Screening crystals of three elements for a target minimum direct gap

Which of 14 crystals of three elements has a minimum direct gap of 0.90 eV, within 0.10 eV? We calculate the minimum direct gap for one candidate at a time with PW91 in VASP. Earlier calculations give the mean nearest-neighbour distance of every candidate. The values are listed below.

| candidate | mean nearest-neighbour distance (Å) |
|---|---|
| Sc2GeTe4 (I-4m2) | 2.915 |
| LiRhO2 (R-3m) | 2.106 |
| MgZnO2 (P4/mmm) | 2.143 |
| GaAlSb2 (R3m) | 2.693 |
| GaAgTe2 (I-42d) | 2.710 |
| CdPtF6 (R-3) | 2.007 |
| SrCaO2 (R-3m) | 2.486 |
| CaPtF6 (R-3) | 2.005 |
| ZrHfSe4 (P-4m2) | 2.685 |
| LuTaO4 (P-4m2) | 2.079 |
| TiSi3O8 (P2/m) | 1.811 |
| NaLiC2 (Imm2) | 1.822 |
| Hf5GeN8 (F-43m) | 2.060 |
| SnSiO4 (Cmmm) | 1.853 |

The choice follows a trend seen in earlier results for crystals of three elements. When the mean nearest-neighbour distance is larger, the minimum direct gap is mostly smaller.

We start with GaAlSb2. It gives 0.16 eV. The result is below the target. Next is SrCaO2, whose mean nearest-neighbour distance is smaller, at 2.486 Å. It gives 3.61 eV. The last two results give a linear estimate: a mean nearest-neighbour distance of about 2.649 Å. Of the candidates left, ZrHfSe4 is closest, at 2.685 Å. It gives 0.37 eV. The search ends without a match. Based on the results so far and the search rule, the wanted crystal should have a mean nearest-neighbour distance between 2.486 Å and 2.685 Å. No untried candidate has a mean nearest-neighbour distance in that range. The closest result was for ZrHfSe4, with 0.37 eV.